## Selecting films with (11-20) faces that contain arsenic by ionisation energy

Among 14 films with (11-20) faces that contain arsenic, the target is an ionisation energy of 4.120 eV to within 0.060 eV. Calculations use PBEsol in the unnamed plane-wave code and treat one candidate at a time. The candidates and their mean nearest-neighbour distances, as obtained in earlier calculations, are as follows.

```
candidate,crystal structure,film,mean nearest-neighbour distance (Å)
Al2GaAs3(11-20),P3m1,4.0 Å,2.394
KHgAs(11-20),P6_3/mmc,9.0 Å,2.776
MgSnAs2(11-20),R3m,4.3 Å,2.530
Al5SbAs3P(11-20),R3m,6.1 Å,2.437
Al2Ga3As5(11-20),R3m,4.0 Å,2.395
In5Sb2AsP2(11-20),R3m,8.7 Å,2.615
In2SbAs(11-20),R3m,6.7 Å,2.702
Ta6SbAs2P3(11-20),–,"10 Å, Sb at the surface",2.521
Al3InBAs5(11-20),R3m,5.9 Å,2.322
Ga2AsN(11-20),P3m1,5.4 Å,2.092
Ga2BSbAs2(11-20),P3m1,9.7 Å,2.268
In5As3N2(11-20),R3m,4.0 Å,2.275
RbCd4As3(11-20),R-3m,8.9 Å,2.742
SrZnCdAs2(11-20),P3m1,8.6 Å,2.644
```

Earlier results show a trend for films with (11-20) faces that contain arsenic. Those whose mean nearest-neighbour distance is larger mostly have a lower ionisation energy, and this guides the selection.

First, Ta6SbAs2P3(11-20) is calculated. Its ionisation energy is 4.437 eV.

Too high. Next is In5Sb2AsP2(11-20), whose mean nearest-neighbour distance is larger at 2.615 Å. Result: 4.864 eV.

Contrary to the rule of thumb, In5Sb2AsP2(11-20) lies further from the target than the previous candidate. The mean nearest-neighbour distance evidently does not decide the outcome alone, and the search goes on. To bring the value down, KHgAs(11-20) is chosen for its larger mean nearest-neighbour distance of 2.776 Å. It yields 3.887 eV.

A straight line through the last two results puts the target at a mean nearest-neighbour distance of about 2.738 Å. Of the remaining crystals, RbCd4As3(11-20) comes nearest (2.742 Å) and gives 4.110 eV.

The search therefore ends: this is the crystal sought.